Which of the crystals of space group Cm has the formation energy we want

To find, among 14 crystals of space group Cm, the one with a formation energy of -2.08 eV/atom, within 0.10 eV/atom, I calculated the candidates one by one using PBEsol in CP2K. From earlier calculations, the volume per atom of each candidate is already known, as the table below shows.

\begin{tabular}{lr}
\hline
candidate & volume per atom (Å³) \\
\hline
In3SbAsP & 29.83 \\
Pt2Pb3SeS4 & 22.56 \\
HfAl2MoO8 & 11.97 \\
ZrTi2Pb3O9 & 13.21 \\
Pt3IrSi4 & 14.74 \\
Al8In2As5P5 & 23.00 \\
TiSn3Te3SeS4 & 26.93 \\
Sc2AlGaS5O & 18.26 \\
Ba2Sr2CaO5 & 18.36 \\
Nb2B2SO7 & 10.10 \\
Al2Ga3InP6 & 21.34 \\
Sc3AlO6 & 11.20 \\
Si4Ge2Sn3C5 & 15.69 \\
HfTiN2 & 10.44 \\
\hline
\end{tabular}

For crystals of space group Cm, earlier results show the volume per atom and formation energy mostly rise together: where the volume per atom is larger, the formation energy is mostly higher as well. That guided the choice.

My first choice was Pt2Pb3SeS4, and its formation energy turned out to be -0.35 eV/atom.

That is too high, so next I took a crystal with a smaller volume per atom: Pt3IrSi4, whose volume per atom is 14.74 Å³. It gave -0.76 eV/atom.

To bring the value down, the next candidate needed a smaller volume per atom, so I took Nb2B2SO7 (10.10 Å³), which gave -2.23 eV/atom.

From a straight line through the last two results I estimated a volume per atom of about 10.57 Å³, and HfTiN2, at 10.44 Å³, was the closest one still untried. Its result was -2.03 eV/atom.

That matches -2.08 eV/atom, so this crystal is the one the search was after.